Volume per atom of Mg2ZnO3 (P-3m1) as a function of strain along [0001] under uniaxial stress

At which strain along [0001] under uniaxial stress does the volume per atom of Mg2ZnO3 (P-3m1) come to 9.802 Å³, within 0.005 Å³? Runs with PBE in SIESTA were made to find out. The set of settings was fixed in advance at -1.5, -1, -0.5 and 0 %, so runs could be made at these values only.

The search began at 0 %, which gave 9.904 Å³. So far the value had been too high. It is known that stretching a crystal usually gives it more volume. On that basis −1 % was chosen next, and it gave 9.838 Å³. From the last two runs, a linear estimate pointed to about −1.55 %. At −1.5 %, the nearest setting available, the result was 9.805 Å³. The result fell within the tolerance, and no further runs were needed.